The search is for a crystal among 13 crystals of space group P4/mmm whose linear thermal expansion coefficient at 300 K is 14.4 ×10⁻⁶/K, within 0.7 ×10⁻⁶/K. Candidates are calculated one at a time with PBEsol in Quantum ESPRESSO. The bulk modulus of every candidate is known from previous calculations and is collected in the following table.

| candidate | bulk modulus (GPa) |
|---|---|
| Hf2CN | 273.62 |
| AlCuRh2 | 218.53 |
| LiCu | 63.65 |
| AgPd | 159.06 |
| AlPt5P | 247.67 |
| BaSrTe2 | 33.78 |
| Sc2SeS | 100.19 |
| Zr2CN | 253.94 |
| Ba2TeSe | 35.56 |
| YScSb2 | 67.99 |
| K2HCl | 17.70 |
| TaW2Mo | 286.43 |
| Ti2CN | 286.46 |

Earlier results for crystals of space group P4/mmm show that those with a higher bulk modulus mostly have a smaller linear thermal expansion coefficient at 300 K. This relation guides the choice among the candidates.

K2HCl is taken first, with a result of 39.9 ×10⁻⁶/K. Too high a result calls for a higher bulk modulus. The choice falls on Ti2CN, whose bulk modulus is 286.46 GPa, and it gives 6.2 ×10⁻⁶/K. A straight line through the last two results suggests a bulk modulus near 221.06 GPa. AlCuRh2, at 218.53 GPa, is the nearest remaining candidate and yields 9.1 ×10⁻⁶/K. The last two results, joined by a straight line, point to a bulk modulus of about 94.38 GPa. The next candidate is Sc2SeS, whose bulk modulus of 100.19 GPa comes closest, and it gives 14.3 ×10⁻⁶/K. The result agrees with 14.4 ×10⁻⁶/K within the tolerance, which identifies this crystal as the one sought.